**Tuning the density of CdPbS2 (P4/mmm) by pressure**

The pressure is sought at which the density of CdPbS2 (P4/mmm) comes to 6.74 g/cm³, to within 0.03 g/cm³. Runs use CHGNet 0.3.0 with the chgnet package. The entries for this crystal cover 0, 1.5, 3 and 6 GPa and no other settings.

The first run, at 3 GPa, gives 6.91 g/cm³. So far the value is too high. It is known that pressure raises the density. Accordingly 1.5 GPa is tried next and yields 6.73 g/cm³. The result lies within the tolerance, and the search stops here. Interpolating between runs gives about 1.58 GPa for exactly 6.74 g/cm³.